We look for the strain along [001] under uniaxial stress at which the minimum direct gap of Al2Ga2AsP3 (Cm) equals 1.99 eV, allowing a tolerance of 0.01 eV. The answer comes from calculations with HSE06@PBE in GPAW 26.7.0. All structures were first relaxed with PBE. Only then were the listed properties calculated, with a different method. The data set covers the settings 0, +0.5, +1 and +1.5 % and no others.

A first calculation at +0.5 % yields 1.94 eV. That lies too low. To learn which way the value moves, a second run is made at +1 %. It gives 1.89 eV. Drawing a straight line through the last two points gives about 0.00 % for the target. The nearest setting we can use is 0 %. It gives 1.99 eV. That result is close enough to the target of 1.99 eV, and no further runs are needed.